Matching a required band gap within crystals that contain selenium

Which of 8 crystals that contain selenium has a band gap of 2.54 eV, within 0.05 eV? The band gap is calculated with HSE06@PBE in GPAW, one candidate at a time. Structures were relaxed beforehand with PBEsol.

The candidates and their known mean atomic mass are as follows.

```
candidate	mean atomic mass (u)
SiSnSe4 (C2)	77.11
ZnCd3Te2Se2 (Cmm2)	101.97
Ga2Ag2SeS3 (Fmm2)	66.29
Zn5CdSe3S3 (Cm)	64.37
SnSeS (P1)	76.58
SiSe2 (P6_222)	62.01
AlAgSeS (I2_12_12_1)	61.47
Sn2Pb4TeSe2S3 (Cm)	120.66
```

Among crystals that contain selenium, those with a higher mean atomic mass have mostly had a smaller band gap in earlier results, and the search uses this.

First candidate: Sn2Pb4TeSe2S3. Its band gap comes out as 0.38 eV. The result lies below the target, so AlAgSeS is tried next, as its mean atomic mass is lower (61.47 u). It gives 2.67 eV. The last two results, joined by a straight line, suggest a mean atomic mass of about 64.83 u. The nearest candidate still available is Zn5CdSe3S3 at 64.37 u. It gives 2.51 eV. The result is within the tolerance. This crystal is the one sought, found after three runs.